This page records a search for the share of Ti replaced by Pd at which the maximum gap near the Fermi level of TiO2 (I4_1/amd) comes to 1.839 eV, with a tolerance of 0.100 eV. All runs use WC in SIESTA 5.4.2. For the structures, we used geometries relaxed with HSE06. The set of possible runs is fixed: 0, 5.56, 10 and 25 %.

Starting at 0 %, the result is 2.120 eV.

The first setting tried sits at the edge of the range, and the result was too high. Only settings on one side are left to try. 10 % comes next and yields 1.621 eV.

A linear estimate from the last two runs gives about 5.6 %. The nearest setting we can use is 5.56 %, and it yields 1.645 eV.

The search ends without a match. 0 % and 5.56 % are adjacent settings whose results bracket 1.839 eV, yet both fall outside the tolerance. 5.56 % comes closest, giving 1.645 eV. Interpolating linearly between them puts the target at roughly 3.3 %.